# Which of the films with (111) faces has the electron affinity I want?

Among 9 films with (111) faces, I looked for an electron affinity of 0.837 eV to within 0.100 eV, calculating one candidate at a time with r2SCAN in GPAW.

I started from earlier calculations, which provide the mean nearest-neighbour distance of every candidate, as listed below.

```
candidate,crystal structure,film,mean nearest-neighbour distance (Å)
Cs2TeCl6(111),Fm-3m,18.1 Å,2.801
Mg2Si(111),antifluorite,3.7 Å,2.698
Mg2Ge(111),antifluorite,3.7 Å,2.715
CaF2(111),–,"9 Å, F at the surface",2.359
Ba2Si(111),antifluorite,4.6 Å,3.507
K2S(111),antifluorite,4.3 Å,3.200
Rb2S(111),antifluorite,13.6 Å,3.361
CaCl2(111),fluorite,3.8 Å,2.943
CdF2(111),fluorite,12.5 Å,2.333
```

To pick the next candidate, I leaned on a pattern seen in earlier results for films with (111) faces: where the mean nearest-neighbour distance is larger, the electron affinity is mostly smaller.

I began with CaF2(111) and got 0.989 eV. The result is above the target, so I picked Mg2Ge(111), whose mean nearest-neighbour distance is larger at 2.715 Å. It gives 2.551 eV. With Mg2Ge(111), the value went the wrong way despite the rule of thumb. Clearly the mean nearest-neighbour distance is not the whole story, and the search continues. Since the value is too high, I chose K2S(111), with a mean nearest-neighbour distance of 3.200 Å, which is larger. The result is 0.876 eV. With this, the search is over: this crystal is the one I was after.